# Strain normal to the plane of CeNi4Si (Cmmm) as a function of biaxial strain in the (001) plane

This search uses SevenNet-l3i5 in SevenNet to find out at which biaxial strain in the (001) plane the strain normal to the plane of CeNi4Si (Cmmm) comes to 0.7 %, within 0.1 %. Runs can be done only at -1.5, -0.75, +0.75 and +1.5 %, and at no other settings.

Run one is at +0.75 % and comes out at −0.7 %. The value so far is too low. Since a crystal that is stretched in a plane usually gets thinner across it, the next run uses −0.75 %, which gives 0.7 %. This result is within tolerance, and the search is done.